For W2MoN3 (I4/mmm), the pressure is varied until the density comes within 0.01 g/cm³ of 13.64 g/cm³. All runs use PBE in the unnamed plane-wave code. The choice of setting is limited to 0, 2, 4 and 6 GPa.

First run: 13.44 g/cm³ at 0 GPa. The value so far is too low. It is known that pressure raises the density. The next setting is therefore 4 GPa. It gives 13.60 g/cm³. Not far enough yet. The next setting is 6 GPa, further in the same direction. It gives 13.67 g/cm³. The search ends without a match. The target of 13.64 g/cm³ falls between the results for the neighbouring settings 4 GPa and 6 GPa. Neither result is within the tolerance. The best is 6 GPa, with 13.67 g/cm³. A straight line between them would reach the target at about 5.1 GPa.

Each run from the text above appears in the following table. Rows follow the order of the runs.

| pressure (GPa) | density (g/cm³) |
|---|---|
| 0 | 13.44 |
| 4 | 13.60 |
| 6 | 13.67 |